**Matching a required ionisation energy within films that contain arsenic**

Target: ionisation energy of 5.33 eV (tolerance 0.04 eV). Candidates: 14 films that contain arsenic. Method: PBE+D3(BJ), SIESTA 5.4.2, one candidate per run. Input structures: relaxed with PBEsol. Values of the band gap, known from earlier calculations, are:

```json
[
  {"candidate": "Al4AsP3(010)", "crystal structure": "Cm", "film": "3.9 Å", "band gap (eV)": 2.179},
  {"candidate": "GaAlAs2(11-20)", "crystal structure": "P3m1", "film": "4.0 Å", "band gap (eV)": 1.960},
  {"candidate": "Al2Ga3Sb2As3(11-20)", "crystal structure": "R3m", "film": "4.1 Å", "band gap (eV)": 1.585},
  {"candidate": "Ga2AsP(11-20)", "crystal structure": "P3m1", "film": "7.8 Å", "band gap (eV)": 1.621},
  {"candidate": "Al2GaAs3(100)", "crystal structure": "I-4m2", "film": "4.0 Å", "band gap (eV)": 1.841},
  {"candidate": "Al5As2P3(100)", "crystal structure": "Imm2", "film": "3.9 Å", "band gap (eV)": 2.165},
  {"candidate": "In6SbAs2P3(10-10)", "crystal structure": "P31m", "film": "12.8 Å", "band gap (eV)": 1.020},
  {"candidate": "Al2GaIn2As5(11-20)", "crystal structure": "R3m", "film": "4.1 Å", "band gap (eV)": 1.777},
  {"candidate": "Cd2AsBr(11-20)", "crystal structure": "P3m1", "film": "8.9 Å", "band gap (eV)": 0.973},
  {"candidate": "GaIn4AsP4(010)", "crystal structure": "Cm", "film": "6.2 Å", "band gap (eV)": 0.579},
  {"candidate": "Al4Ga2Sb3As3(11-20)", "crystal structure": "–", "film": "9 Å, As at the surface", "band gap (eV)": 0.852},
  {"candidate": "AlGa2As3(100)", "crystal structure": "Imm2", "film": "4.0 Å", "band gap (eV)": 1.749},
  {"candidate": "In5Sb3As2(110)", "crystal structure": "–", "film": "12 Å, As at the surface", "band gap (eV)": 0.550},
  {"candidate": "In2AsP(110)", "crystal structure": "I-42d", "film": "6.3 Å", "band gap (eV)": 0.511}
]
```

Trend used for selection, valid for films that contain arsenic: a larger band gap usually goes with a higher ionisation energy, according to earlier results.

Candidate 1: In5Sb3As2(110), result 4.55 eV. Below target. A candidate with a larger band gap is taken: GaAlAs2(11-20), band gap = 1.960 eV, giving 5.51 eV. Linear estimate from the last two results: band gap ≈ 1.696 eV. Nearest remaining candidate: AlGa2As3(100) (1.749 eV), result 5.27 eV. A straight line through the last two results puts the target at a band gap of about 1.802 eV. Of the candidates left, Al2GaIn2As5(11-20) comes nearest, at 1.777 eV, and it gives 5.27 eV. The value is too low. Al2GaAs3(100), whose band gap is larger at 1.841 eV, is calculated next and gives 5.35 eV. Search complete: this crystal meets 5.33 eV.